What pressure gives TiPtGe (half-Heusler) the wanted minimum direct gap

Question: at which pressure does the minimum direct gap of TiPtGe (half-Heusler) reach 2.414 eV, within 0.010 eV? I answer it with G0W0@PBEsol calculations in VASP. I did not relax the structures with the method used for these numbers. They were relaxed with PBEsol first. The settings available to me are 0, 3, 6 and 12 GPa, and no others.

Starting point: 0 GPa, giving 2.206 eV.

Result of the first run too low, and that run used the extreme setting at its end of the range. So I can only move one way. 6 GPa gives 2.316 eV.

The linear estimate from the last two runs is about 11.3 GPa. Nearest setting available: 12 GPa. Result: 2.413 eV.

Close enough to 2.414 eV. I stop the search after three runs.